The question is which of 10 sheets that contain zirconium has an energy above the bulk of 0.298 J/m², within 0.005 J/m². The energy above the bulk is calculated with SevenNet-l3i5+D3(BJ) in SevenNet, one candidate at a time. The table below lists the layer spacing for each candidate, taken from earlier calculations.

```
candidate       form  layer spacing (Å)
ZrHfSe2S2   2 layers              5.978
ZrHfSe3S    2 layers              6.080
ZrHf3N4Cl4  2 layers              9.186
Zr2BrN2Cl   2 layers              9.468
ZrS2        3 layers              5.766
ZrHfSeS5    2 layers              9.041
ZrHf2Se6    2 layers              6.156
ZrNCl       2 layers              9.213
ZrSn3S8     2 layers              5.695
ZrHf2S6     2 layers              5.796
```

Earlier results for sheets that contain zirconium show that those with a larger layer spacing mostly have a lower energy above the bulk, and this guides the choice of candidates.

The crystal ZrNCl comes first, and its energy above the bulk turns out to be 0.310 J/m².

That is too high, so a crystal with a larger layer spacing is chosen next: Zr2BrN2Cl, whose layer spacing is 9.468 Å. It gives 0.295 J/m².

With this the result falls inside the tolerance, which identifies the crystal that was looked for.